The search here runs through 13 crystals that contain antimony, looking for a mean nearest-neighbour distance of 3.02 Å within 0.03 Å. Each candidate is calculated in turn with r2SCAN+D3(BJ), using the unnamed plane-wave code.

Already on hand for all candidates is the mean atomic mass, given below.

| candidate | structure | mean atomic mass (u) |
|---|---|---|
| Sn6SbAs3 | R-3m | 105.9 |
| BiSbTe3 | P2_1/m | 142.7 |
| Sb6Te4Se4S | Cm | 105.9 |
| InSb | zinc blende | 118.3 |
| Ba2LuSbO6 | Fm-3m | 66.7 |
| AlGa2In3Sb6 | Cm | 103.5 |
| InSbS | C2/m | 89.5 |
| Ba2YSbO6 | Fm-3m | 58.1 |
| Sb4Te3S3 | C2/m | 96.6 |
| InSbTe2Se | R3m | 114.2 |
| In2Bi2Sb2Te9 | C2/m | 136.0 |
| Al2SbP | R3m | 51.7 |
| BiSb3Te6 | Pm | 134.0 |

Earlier results for crystals that contain antimony show that those with a higher mean atomic mass mostly have a larger mean nearest-neighbour distance as well, which helps guide the choice.

To begin, InSbTe2Se is calculated. Its mean nearest-neighbour distance is 2.92 Å. To bring the value up, a crystal with a higher mean atomic mass is chosen: InSb, at 118.3 u. It gives 2.82 Å. The rule of thumb fails for InSb, whose result moves away from the target. Something besides mean atomic mass matters, so more candidates follow. Since the value is below the target, In2Bi2Sb2Te9 follows, its mean atomic mass of 136.0 u being higher. It returns 2.98 Å. The last two points suggest, along a straight line, a mean atomic mass near 140.4 u. Among those left, BiSbTe3 is closest at 142.7 u, and its result is 3.01 Å. This is the crystal the search was looking for, found after four runs.